The search covers 14 crystals of space group Imm2 for a shear modulus of 95.0 GPa ± 3.0 GPa. Each candidate is calculated separately with PBEsol in VASP.

The volume per atom of each candidate is known from earlier calculations and is listed below.

```
candidate	volume per atom (Å³)
AlGa4As4P	22.19
AlIn2P3	23.57
Zn3CdHgSe5	24.74
Si2N2O	12.09
Mg4CdSe4S	25.81
AlNiCu	11.73
Al2BP3	17.17
AlGa2SbAs2	24.74
Ga2In3As2P3	24.22
NaLi5S3	16.52
Zn3Hg2SeS4	22.17
Al2Ga2InAs5	23.82
ZnSiO3	8.77
SrSc2TiO6	12.24
```

In earlier results for crystals of space group Imm2, the volume per atom and the shear modulus mostly move in opposite directions. A candidate with a larger volume per atom is therefore expected to have a lower shear modulus.

First run: AlGa2SbAs2, giving 36.6 GPa. The value is too low. ZnSiO3, whose volume per atom is smaller at 8.77 Å³, gives 95.1 GPa. The target is met within the tolerance, and this crystal ends the search.